To identify a crystal with a maximum zone-centre phonon frequency without LO shift of 801.6 cm⁻¹ (tolerance 10.0 cm⁻¹) among 11 crystals that contain magnesium, candidates were calculated sequentially with PBEsol in the unnamed plane-wave code. Values of bulk modulus for each candidate, from earlier calculations, are listed below.

| candidate | structure | bulk modulus (GPa) |
|---|---|---|
| Mg2SiGeSe6 | R3 | 64.0 |
| MgZnO2 | Cm | 131.0 |
| Mg3ZnO4 | Pm-3m | 164.8 |
| Mg3ZnSi2O8 | R-3m | 186.6 |
| MgO | wurtzite | 112.4 |
| Mg3Sn | P6_3/mmc | 44.0 |
| MgZn4O5 | C2/m | 180.2 |
| MgSnAsP | R3m | 50.2 |
| Sr2MgSb2 | Cmc2_1 | 33.2 |
| Mg2Sc6C | Fm-3m | 62.7 |
| Mg3Zn3Se2S4 | P3m1 | 62.5 |

Earlier results show that maximum zone-centre phonon frequencies without LO shift of crystals that contain magnesium mostly rise with their bulk moduli. The choice of candidates follows this.

First run: MgSnAsP, with a maximum zone-centre phonon frequency without LO shift of 379.6 cm⁻¹.

Below target. Next is Mg3ZnSi2O8, with a higher bulk modulus (186.6 GPa). Result: 808.5 cm⁻¹.

This crystal is the one sought, and the search ends.